# Thickness of a hydrogen-capped film with (110) faces as a handle on the ionisation energy of Sn (diamond)

We look for the thickness of a hydrogen-capped film with (110) faces that gives Sn (diamond) an ionisation energy of 5.027 eV, within 0.020 eV, using LDA calculations in GPAW. For this exercise, the available settings are limited to 4.7, 7.1, 9.5 and 11.8 Å.

At 7.1 Å, the first run gives 4.756 eV. The value is too low. One run alone does not tell the direction, so we try 11.8 Å next and get 4.572 eV.

The last step went the wrong way, so the next run is at 4.7 Å, on the other side. It gives 5.022 eV. This result lies within the tolerance, and the search ends here.